There are 12 candidates, all crystals that contain magnesium. The goal is a band gap of 0.749 eV, with a tolerance of 0.100 eV. Calculations use HSE06 in VASP 6.6.1, one crystal at a time. All crystal structures come from an earlier relaxation with r2SCAN. The table below gives the known mean atomic mass of each candidate.

\begin{tabular}{lrr}
\hline
candidate & structure & mean atomic mass (u) \\
\hline
MgPb2Se2S & P3m1 & 104.78 \\
MgZn3SeS3 & Pm & 49.45 \\
MgZn3O4 & Cc & 35.56 \\
Mg2AsN3 & Cmc2\_1 & 27.59 \\
MgZnHg6Se2S6 & Cm & 102.72 \\
MgZn2CdO4 & R3m & 41.43 \\
MgMoN2 & P6\_3/mmc & 37.07 \\
Mg4ScAlO7 & P6\_3/mmc & 21.63 \\
MgZnCd2S4 & R3m & 55.34 \\
MgZn3Se4 & P3m1 & 67.04 \\
Ca2MgTe3 & P-3m1 & 81.21 \\
Mg2Ge & P-62m & 40.41 \\
\hline
\end{tabular}

For crystals that contain magnesium, mean atomic mass and band gap tend to move in opposite directions. Earlier results show a higher mean atomic mass mostly paired with a smaller band gap. This steers the choice. MgMoN2 is calculated first. It gives 1.264 eV. That is too high. The next candidate has a higher mean atomic mass: MgZn3SeS3, at 49.45 u. It gives 3.177 eV. Against expectation, MgZn3SeS3 moved the result away from the target. The mean atomic mass does not explain everything. Since the value exceeds the target, the next candidate was chosen with a higher mean atomic mass. This is MgZnHg6Se2S6, at 102.72 u, and the result was 0.999 eV. The result exceeds the target. So the search moves to a higher mean atomic mass, picking MgPb2Se2S (104.78 u). The result is 0.811 eV. This is the crystal sought. The search ends after four runs.